This section finds the strain along [010] under uniaxial stress giving BaTiO3 (Amm2) a minimum direct gap of 3.065 eV, within 0.010 eV, using PBE calculations in VASP. The data set contains runs at 0, +1, +2 and +3 % and at no other settings.

The search starts at +3 %, which gives 3.155 eV. The search started at an end of the setting range. That run gave a value above the target, so the remaining candidates all lie on one side of it. +1 % is next and gives 2.996 eV. The last two runs, joined by a straight line, give an estimate of +1.9 %. At +2 %, the nearest setting available, the result is 3.069 eV. This is within the tolerance, and the search ends.